The exercise asked which of 9 films that contain gallium had a band gap of 0.98 eV, within 0.06 eV. The band gap was calculated with PBEsol in Quantum ESPRESSO 7.5, one candidate at a time. Each candidate's mean nearest-neighbour distance had been calculated earlier. The values were as follows.

<table>
<tr><th>candidate</th><th>crystal structure</th><th>film</th><th>mean nearest-neighbour distance (Å)</th></tr>
<tr><td>AlGa5N6(10-10)</td><td>P31m</td><td>9.5 Å</td><td>1.886</td></tr>
<tr><td>Ga3InN4(010)</td><td>Cm</td><td>4.9 Å</td><td>1.907</td></tr>
<tr><td>Al2GaInO6(10-10)</td><td>P-3m1</td><td>5.5 Å</td><td>1.865</td></tr>
<tr><td>LiGaPb2O6(10-10)</td><td>P-31m</td><td>4.7 Å</td><td>1.975</td></tr>
<tr><td>ScGaO3(10-10)</td><td>P6_3/mmc</td><td>8.6 Å</td><td>1.960</td></tr>
<tr><td>La3Ga3Se2O7(100)</td><td>–</td><td>8 Å, Se at the surface</td><td>2.094</td></tr>
<tr><td>Ga3InP4(010)</td><td>Cm</td><td>5.9 Å</td><td>2.359</td></tr>
<tr><td>AlGaBP3(010)</td><td>Imm2</td><td>5.4 Å</td><td>2.164</td></tr>
<tr><td>AlGaInP3(11-20)</td><td>P3m1</td><td>7.9 Å</td><td>2.365</td></tr>
</table>

Earlier data on films that contain gallium showed a larger mean nearest-neighbour distance mostly paired with a smaller band gap. The next candidate was chosen with this in mind.

We began with AlGaBP3(010) and obtained 0.00 eV.

Since the value was below the target, the search moved to a smaller mean nearest-neighbour distance with AlGa5N6(10-10), at 1.886 Å, which gave 2.06 eV.

From the last two results, a linear estimate gave a mean nearest-neighbour distance of about 2.032 Å. Of those not yet calculated, LiGaPb2O6(10-10) was nearest at 1.975 Å. It gave 0.24 eV.

According to a straight line through the two latest points, the target corresponded to a mean nearest-neighbour distance near 1.939 Å. We chose ScGaO3(10-10), whose mean nearest-neighbour distance of 1.960 Å came closest, and obtained 1.46 eV.

The search was closed after four runs. Based on what had been computed and on the rule that steered the choice of candidates, a mean nearest-neighbour distance between 1.960 Å and 1.975 Å was expected for the wanted crystal. No untried candidate fell between those bounds. The result nearest to the goal was 1.46 eV, obtained for ScGaO3(10-10).